Reaching a target density in Mg2SeS (I-42d) by adjusting the share of Mg replaced by Zn

We seek the share of Mg replaced by Zn at which Mg2SeS (I-42d) has a density of 3.7 g/cm³, to within 0.1 g/cm³. The answer comes from r2SCAN calculations run in the unnamed code. Runs can be carried out at 0, 25, 50, 75 and 100 %, and at no other setting.

The search begins at 0 %, which yields 2.7 g/cm³. The first run used an extreme setting, and its value was too low. Only settings on one side therefore remain. The next run uses 25 %. It gives 3.2 g/cm³. A straight line through the last two runs reaches the target at about 50 %. The nearest available setting is 50 %, which gives 3.7 g/cm³. This lies within the tolerance of the target, and the search ends.